Screening crystals that contain indium by band gap

I searched 10 crystals that contain indium for a band gap of 1.176 eV, allowing 0.100 eV. The calculations were made with HSE06 in VASP, one candidate after another. Before these calculations, the structures were relaxed with r2SCAN. Below is the mean atomic mass of every candidate, which did not need to be calculated:

```
candidate            mean atomic mass (u)
InBiTe2 (R-3m)                        145
In4AsP3 (P-43m)                        78
ZnGa2In2CdO8 (Pm)                      48
Sc2GaInN4 (C2/m)                       41
ScInN2 (Cmmm)                          47
TaInS2 (P6_3/mmc)                      90
In2CdS4 (I-4)                          67
InW6Sn (Pm-3)                         167
AlIn2B2Sb5 (C222_1)                    89
YSc2In2N5 (R-3m)                       48
```

In earlier results for crystals that contain indium, the mean atomic masses and band gaps mostly move in opposite directions, a higher mean atomic mass going with a smaller band gap. I used this when choosing among the candidates.

I began with ZnGa2In2CdO8, whose band gap came out as 2.545 eV. That is too high, so I took a crystal with a higher mean atomic mass next: TaInS2, with a mean atomic mass of 90 u. It gave 0.000 eV. A straight line through the last two results puts the target at a mean atomic mass of about 71 u. Of the candidates left, In2CdS4 comes nearest, at 67 u, and it gave 2.589 eV. A linear estimate from the last two results gives a mean atomic mass of about 80 u. The closest remaining candidate is In4AsP3, with 78 u, which gave 1.153 eV. This is the crystal I was looking for, so the search ends here.